The question is at which biaxial strain in the (010) plane the band gap of W3MoSe8 (Pmm2) comes to 0.942 eV, within 0.010 eV. It is settled by rev-vdW-DF2 calculations run in VASP. Possible settings: -1.5, 0, +1.5 and +3 % only.

Starting at 0 %: 0.881 eV. That is too low, and one run does not show which way to go, so a second run is made at +3 %. It gives 0.677 eV.

Drawing a straight line through the last two results puts the target near -0.9 %. Next run at -1.5 %, the nearest available, gives 0.935 eV. Close enough to 0.942 eV, and the search stops here.